The question is this. At what strain along [001] under uniaxial stress does the volume per atom of HfTi2V3N6 (C2/m) reach 9.436 Å³, within 0.010 Å³? We answer it with r2SCAN calculations in VASP. Bear in mind that the runs are limited to -2, -1, 0, +1 and +2 %.

To begin, we take 0 %. This yields 9.469 Å³. The result so far is too high. Physics gives a guide here: stretching a crystal usually gives it more volume. Following it, we choose −1 % and obtain 9.411 Å³. Settings −1 % and 0 % sit next to each other. Their results lie either side of 9.436 Å³. Neither falls within the tolerance. The best available is −1 %, at 9.411 Å³. Drawing a line between the two results gives about −0.6 %.